**A crystal with a prescribed density from among crystals that contain germanium**

Which of 9 crystals that contain germanium reaches a density of 5.34 g/cm³, within 0.10 g/cm³? To answer this, I computed the density of one candidate at a time with PBE+D3(BJ) in VASP 6.6.1.

The mean atomic mass of each candidate is already known and is listed in the table below.

\begin{tabular}{lr}
\hline
candidate & mean atomic mass (u) \\
\hline
GeSnF8 (C2/m) & 34.33 \\
ZnIn6GeN8 (P3m1) & 58.69 \\
GePbP2 (P3m1) & 85.44 \\
Mg2ZrGeO6 (Pmm2) & 30.85 \\
GeBi2I2 (R-3m) & 148.88 \\
GeSnSeS3 (Pm) & 61.08 \\
Si5Ge4C3 (P3m1) & 38.91 \\
GeSnSb4Se8 (Cm) & 93.58 \\
VGaGe2 (R3m) & 66.48 \\
\hline
\end{tabular}

The choice of candidates was guided by earlier results for crystals that contain germanium, in which a higher mean atomic mass was mostly accompanied by a higher density.

I started the search with GeSnSeS3, whose density came out as 4.65 g/cm³. That is too low. Moving to a higher mean atomic mass, I calculated GeSnSb4Se8, whose mean atomic mass is 93.58 u, and found 5.97 g/cm³. A straight line through the last two results puts the target at a mean atomic mass of about 78.07 u. Of the remaining candidates, GePbP2 comes closest, at 85.44 u, and it gave 5.29 g/cm³. This matches the target of 5.34 g/cm³ within the tolerance, so the search ended here after three runs.